### Step by step: choosing the strain along [010] under uniaxial stress for a wanted uniaxial stress in MnCdTe2 (Cm)

In this example, the question is at which strain along [010] under uniaxial stress the uniaxial stress of MnCdTe2 (Cm) reaches 0.3 GPa, within 0.1 GPa. To answer it, we run calculations with PBEsol in GPAW. In this tutorial, the only settings we can run are -1.5, -0.75, +0.75 and +1.5 %.

Our first try is at +1.5 %, and it gives 0.6 GPa. So far the value is too high. Since more stretching needs more tensile stress, the next setting should lie on the side this points to, so we try +0.75 %. It gives 0.3 GPa. This result is close enough to the target of 0.3 GPa, and the search stops here after two runs.